Among crystals that contain mercury, a crystal with the wanted maximum zone-centre phonon frequency without LO shift

Out of 12 crystals that contain mercury, we want the one with a maximum zone-centre phonon frequency without LO shift of 274 cm⁻¹ within 6 cm⁻¹. The maximum zone-centre phonon frequency without LO shift comes from PBE calculations in VASP 6.6.1, done candidate by candidate. From earlier calculations we already know the volume per atom of every candidate. Here they are:

| candidate | structure | volume per atom (Å³) |
|---|---|---|
| Ca2Hg2SbAs | P4mm | 31.86 |
| MgHg3Te2S2 | P3m1 | 30.69 |
| CdHgS2 | R3m | 26.55 |
| Zn3HgTe2Se2 | P3m1 | 28.26 |
| BeCd2HgSe4 | Pm | 26.44 |
| HgF2 | fluorite | 15.04 |
| Cd4Hg2Se5S | P3m1 | 29.51 |
| Zn2Hg2SeS3 | P3m1 | 24.31 |
| Hg4TeSeS2 | P3m1 | 30.36 |
| ZnHgS2 | R3m | 23.42 |
| CsHgIBr2 | P4/mmm | 39.47 |
| Hg2AsCl | P3m1 | 32.41 |

Earlier results tell us that for crystals that contain mercury, the maximum zone-centre phonon frequency without LO shift is mostly lower when the volume per atom is larger. That guides the choice here.

The first candidate is CsHgIBr2. Its maximum zone-centre phonon frequency without LO shift comes out as 114 cm⁻¹. To bring the value up we choose a smaller volume per atom: Zn3HgTe2Se2 has 28.26 Å³ and gives 205 cm⁻¹. Too low. The next candidate is ZnHgS2, with a smaller volume per atom of 23.42 Å³, and it gives 306 cm⁻¹. Drawing a straight line through the last two points, we expect the target near a volume per atom of 24.95 Å³. So we take Zn2Hg2SeS3 (24.31 Å³) and get 310 cm⁻¹. This goes against our rule of thumb: Zn2Hg2SeS3 took us away from the target. So the volume per atom is only a rough guide, and the search goes on. To bring the value down we choose a larger volume per atom: CdHgS2 has 26.55 Å³ and gives 275 cm⁻¹. The result lies within the tolerance, so this crystal is the one we wanted.